The task is set for BaTiO3 (cubic perovskite). At which share of Ti replaced by Ta does its lattice parameter a come to 4.0705 Å, within 0.0050 Å? Calculations with r2SCAN in the unnamed code are used to answer this. No settings other than 0, 33.3, 66.7 and 100 % can be used for the runs.

The first run is made at 100 %. It gives 4.0916 Å. Too high a value was returned by the first run. That run had been made at an extreme setting. For this reason the remaining candidates all lie on one side, and 33.3 % is taken next. The result is 4.0340 Å.

By a linear estimate, about 76 % is needed. This is rounded to 66.7 %. There, 4.0677 Å is obtained. The tolerance is met, so no further runs are needed.